The formation energy of ZrHfCo4Si4 (Cmmm) depends on the share of Si replaced by Ge. Runs with PBEsol in VASP are used to find where it comes to -0.5201 eV/atom, within 0.0200 eV/atom. Runs can only be done at 0, 25, 50, 75 and 100 %. Nothing in between is available.

The search begins at 25 %, with a result of -0.7808 eV/atom. The value is below the target. To find the direction, a second run is made at 0 %, giving -0.8655 eV/atom.

The value moved away from the target. Turning to the other side, at 75 %, gives -0.6145 eV/atom. Right direction, but too short a step. The run at 100 %, further on, yields -0.5305 eV/atom. That is close enough to the target of -0.5201 eV/atom, so the search stops here after four runs.